Crystals that contain gallium screened for band gap

We look for a band gap of 3.803 eV, within 0.100 eV, among 10 crystals that contain gallium. Each candidate gets its own r2SCAN calculation in GPAW. Before these calculations, the structures had been relaxed with PBE.

Already known for all candidates is the mean atomic mass, listed here:

```
candidate	mean atomic mass (u)
AlGaIn2Se6 (P-6m2)	80
Al4Ga3As6P (Cm)	57
YGa4InN6 (Cm)	47
Ga2SbAsP2 (Imm2)	66
GaAl3N4 (P3m1)	26
YGa2InO6 (R3)	44
Ga3InCu4O8 (P-3m1)	44
MnGaPtRu (F-43m)	105
Al2Ga2AsN3 (Cm)	39
GaMo3 (Pm-3n)	89
```

Earlier work on crystals that contain gallium links mean atomic mass to band gap. A higher mean atomic mass mostly comes with a smaller band gap. The choice of candidates follows this. First comes AlGaIn2Se6. The calculated band gap is 0.000 eV. Since the result is too low, the next choice is GaAl3N4, with a lower mean atomic mass of 26 u. The calculation gives 3.850 eV. Its result meets the target of 3.803 eV. This crystal is the answer.